# Searching crystals that contain lead for a wanted minimum direct gap

Here is how I searched 11 crystals that contain lead for a minimum direct gap of 1.335 eV, within 0.100 eV. The runs used LDA in SIESTA, one candidate at a time. From earlier calculations, the candidates have the following formation energies.

```
candidate	structure	formation energy (eV/atom)
HgPbSeS	P3m1	-0.27
YTaPb2F12	C222	-3.45
Li2Nb2PbO7	I4/mmm	-2.71
MgPbS2	Pmmn	-1.12
CdPbSeS	P3m1	-0.45
BaZr2PbO6	P4/mmm	-3.31
ZrPbN2	R-3m	-1.12
Cd4Pb2Te3Se3	P3m1	-0.25
TiSnPb2O6	I4mm	-2.22
BaZr2PbO6	Pmm2	-3.42
ZnPbSeS	P3m1	-0.44
```

I chose by formation energy. In earlier results for crystals that contain lead, crystals with a higher formation energy mostly have a smaller minimum direct gap. The first candidate was HgPbSeS. Its minimum direct gap came out at 0.712 eV. The result was below the target. So I went to a lower formation energy and chose MgPbS2 (-1.12 eV/atom). That gave 1.485 eV. That is too high, so I picked a crystal with a higher formation energy: CdPbSeS, at -0.45 eV/atom. It gave 1.575 eV. The rule of thumb failed for CdPbSeS. Its result moved away from the target, so formation energy doesn't decide everything. The search went on. With the result above the target, we continue with ZnPbSeS, whose formation energy is higher at -0.44 eV/atom. It gives 1.301 eV. That matches 1.335 eV within the tolerance. This is the one. It took four runs.